I want the biaxial strain in the (0001) plane that brings the density of FeNi2SbO6 (R3) to 6.170 g/cm³, within 0.010 g/cm³, and I find it through PBE calculations in VASP. The workflow only runs at a fixed set of settings, so I can choose among -2, -1, 0, +1 and +2 % and no other values.

The run at 0 % comes first and gives 6.229 g/cm³. The value so far is too high. Since stretching a crystal usually lowers its density, I moved to +1 %, which gave 6.169 g/cm³. The search is complete after two runs, as the result falls within the tolerance.